The search looked for a volume per atom of 10.9 Å³, within 0.6 Å³, among 10 crystals that contain zinc. Each candidate was calculated in turn in VASP at the r2SCAN level.

The candidates are listed below with their known mean atomic mass.

| candidate | mean atomic mass (u) |
|---|---|
| ZnCd3O4 (Cmmm) | 58 |
| Zn3SeS2 (R3) | 57 |
| Zn2Pb2Se3S (Pm) | 102 |
| ZnGa2GeO6 (P-6m2) | 37 |
| ZnCd (Fd-3m) | 89 |
| Zn5TeS4 (I-4m2) | 58 |
| MgZnTe2 (R-3m) | 86 |
| Zn4Bi2O (I4/mmm) | 99 |
| V2ZnO6 (C2/m) | 29 |
| Zn2CdHg2S5 (Imm2) | 80 |

The choice of candidates followed earlier results for crystals that contain zinc, in which a higher mean atomic mass mostly came with a larger volume per atom. For the first candidate, ZnCd3O4, the result was 12.4 Å³. A candidate with a lower mean atomic mass was needed because the result was too high. Zn3SeS2, with 57 u, gave 20.6 Å³. For Zn3SeS2, the result departed from the target in spite of its mean atomic mass, so the rule of thumb did not fully hold. To bring the value down, V2ZnO6 was calculated next, its mean atomic mass being 29 u and thus lower. The result was 11.0 Å³. The search ended here, since this was the crystal that had been sought.